This section determines the pressure at which the density of Si5Ge4Sn3C4 (P3m1) reaches 5.317 g/cm³, within 0.020 g/cm³, using PET-OMAD-S calculations in UPET. Calculations are available only at the settings 0, 2.5, 5, 7.5 and 10 GPa.

The first run, at 0 GPa, gives 4.968 g/cm³.

Physical reasoning fixes the next step. The present value is too low, and pressure raises the density, so the search continues with 2.5 GPa, giving 5.095 g/cm³.

A linear estimate from the last two results places the target near 6.9 GPa. The closest setting available, 7.5 GPa, yields 5.320 g/cm³.

With 5.320 g/cm³ at 7.5 GPa, the target of 5.317 g/cm³ is reached after three runs.